Matching a wanted heat capacity at 300 K within crystals that contain nitrogen

We search 13 crystals that contain nitrogen for a heat capacity at 300 K of 17.39 J/(K·mol of atoms), within 0.40 J/(K·mol of atoms), calculating one candidate at a time with PET-OMAD-S in UPET 0.3.1.

For every candidate, the mean atomic mass is known in advance:

```
candidate	mean atomic mass (u)
ScN (rock salt)	29
InBN2 (P-4m2)	38
AlBN2 (Cm)	16
Sc3InN (Pm-3m)	53
Ta2MoN3 (P-6m2)	83
In4AsN3 (P-43m)	72
SrCaZnN2 (Cmcm)	44
Ca2ZnN2 (I4/mmm)	35
B3PN2 (I-4m2)	15
TaWN (P4/nmm)	126
Ga3As2N (I-4m2)	62
La3InN (Pm-3m)	109
ScAlN2 (C2/m)	25
```

Within crystals that contain nitrogen, earlier results link a higher mean atomic mass to a higher heat capacity at 300 K in most cases. This points the search to the next candidate.

We begin with AlBN2. Its heat capacity at 300 K comes out as 13.09 J/(K·mol of atoms). To raise the result, we choose Sc3InN, whose mean atomic mass of 53 u is higher. The calculation gives 22.04 J/(K·mol of atoms). Based on a straight line through the last two values, the target lies at a mean atomic mass of approximately 34 u. The closest candidate not yet calculated is Ca2ZnN2, at 35 u, and its result is 21.21 J/(K·mol of atoms). The last value is too high. A lower mean atomic mass points to ScAlN2, at 25 u, which gives 17.61 J/(K·mol of atoms). This crystal is therefore the one sought, and the search ends after four runs.